# Selecting among crystals that contain germanium a crystal with a chosen density

The task is to find, among 15 crystals that contain germanium, a crystal whose density is 6.5 g/cm³, allowing a deviation of 0.2 g/cm³. We calculate the candidates one after another with PBEsol in CP2K.

For every candidate the mean atomic mass is already known, as listed in the following table.

| candidate | structure | mean atomic mass (u) |
|---|---|---|
| Si3GeO8 | P3 | 23.74 |
| Ti3Ni3SiGe2 | P-62m | 54.78 |
| Ge6Te3Se2S | C2/m | 84.05 |
| Si3Ge | Cmcm | 39.22 |
| HfGeO3 | cubic perovskite | 59.82 |
| Cs4GeSnCl12 | R-3m | 63.80 |
| GeS | R3m | 52.34 |
| W2SiGeTe8 | Pmmm | 124.10 |
| SiGe3Pb2 | P3m1 | 110.06 |
| GeSn3O8 | R-3 | 46.40 |
| Pd5GePb | R3m | 115.99 |
| Si2GeC3 | P6_3mc | 27.47 |
| SiGe3O8 | Cmmm | 31.16 |
| Si2Ge3C3 | P3m1 | 38.76 |
| Sc2GeTe4 | I-4m2 | 96.13 |

It helps to know a trend seen in earlier results for crystals that contain germanium: a higher mean atomic mass usually comes with a higher density. We rely on this trend when picking candidates. Our starting candidate is Ge6Te3Se2S, whose density is found to be 5.8 g/cm³. Because this is too low, the next run is for Sc2GeTe4, a crystal with a higher mean atomic mass (96.13 u). It yields 5.6 g/cm³. Against our expectation, Sc2GeTe4 takes us further from the target. Evidently the mean atomic mass does not determine the result on its own. Since the value is too low, the next candidate should have a higher mean atomic mass. We take SiGe3Pb2 (110.06 u) and find 6.5 g/cm³. This is the crystal we were looking for, and the search ends here after three runs.